### A crystal with a set change in volume per atom, sought among bismuth-doped crystals

The 12 candidates are bismuth-doped crystals, and the aim is a change in volume per atom of 3.1 % within 0.2 %. Calculations use PBEsol in VASP, one candidate per run. The candidates and their distance to the site's neighbours, taken from earlier calculations:

| candidate | crystal structure | defect | mean distance to neighbours (Å) |
|---|---|---|---|
| ZrO2 | P4_2/nmc | Bi-doped, cell of 24 atoms | 2.2044 |
| Sc2ZnSnO6 | R3 | Bi-doped, cell of 40 atoms | 2.2470 |
| Sn2TiO4 | P4_2/mbc | Bi-doped, cell of 28 atoms | 2.2862 |
| RhIr3O8 | Cmmm | Bi-doped, cell of 24 atoms | 2.1403 |
| ZrTi2Pb3O9 | P4mm | Bi-doped, cell of 30 atoms | 2.3288 |
| ZrHfO4 | P2_1/m | Bi-doped, cell of 24 atoms | 2.1901 |
| Mg2SiGeN4 | Pc | Bi-doped, cell of 32 atoms | 2.1966 |
| MnCo2Sn | Heusler | Bi-doped, cell of 32 atoms | 2.5882 |
| ZnCd5Se6 | R3 | Bi-doped, cell of 24 atoms | 2.9011 |
| Al4SbAs3 | Pmm2 | Bi-doped, cell of 32 atoms | 2.6763 |
| SiSn | R3m | Bi-doped, cell of 32 atoms | 2.8690 |
| Te2Se | C2 | Bi-doped, cell of 24 atoms | 2.9612 |

Previous results for bismuth-doped crystals indicate that a larger distance to the site's neighbours mostly comes with a smaller change in volume per atom. Candidates were chosen with this in mind.

A first calculation, for Bi-doped Al4SbAs3, gives 0.5 %.

The result is too low, so a crystal with a smaller distance to the site's neighbours is taken next: Bi-doped ZrO2, with 2.2044 Å. It gives 3.1 %.

This crystal matches the target, so the search is stopped. Total: two runs.